### Selecting from crystals with the cubic perovskite structure that contain oxygen by transverse speed of sound

Among 10 crystals with the cubic perovskite structure that contain oxygen, one with a transverse speed of sound of 2.738 km/s, within 0.050 km/s, is sought. Candidates are calculated one at a time with CHGNet 0.3.0 in the chgnet package.

Known values of mean atomic mass for the candidates:

```
candidate  mean atomic mass (u)
CaSnO3                    41.36
SrSnO3                    50.87
BaSnO3                    60.81
MgSnO3                    38.20
SnPbO3                    74.78
BaIrO3                    75.51
MgVO3                     24.65
BaTaO3                    73.26
HfPbO3                    86.74
MgTaO3                    50.65
```

For crystals with the cubic perovskite structure that contain oxygen, earlier results link a higher mean atomic mass to lower values of transverse speed of sound in most cases, which guides the choice of candidate. Calculated first, HfPbO3 gives 2.443 km/s. That is too low, so a crystal with a lower mean atomic mass comes next: BaIrO3, with 75.51 u. It gives 2.008 km/s. BaIrO3 does not follow the rule of thumb: its result is further from the target. Other factors besides the mean atomic mass play a part, and the search continues. A value below the target calls for a lower mean atomic mass. The choice is MgTaO3, whose mean atomic mass is 50.65 u, and its result is 2.715 km/s. This crystal is the one looked for, found after three runs.